To answer at which thickness of a film with (110) faces the electron affinity of AlN (zinc blende) reaches 3.29 eV within 0.01 eV, runs with PBEsol+D3(BJ) in GPAW are carried out. Relaxed structures were taken from a prior step with PBEsol. Only the settings 6.2, 7.7, 9.3 and 10.8 Å were available for the runs.

The first run, at 10.8 Å, gives 3.05 eV. Because the opening run already used the outermost setting and came out too low, the search could move in one direction only. The next run used 9.3 Å, with the result 3.10 eV. Still short of the target after a step in the right direction, the search goes on to 7.7 Å. The result is 3.20 eV. The last step went the right way but not far enough, so the next run is at 6.2 Å, further on. It gives 3.29 eV. Since this result is close enough to the target of 3.29 eV, the search ends.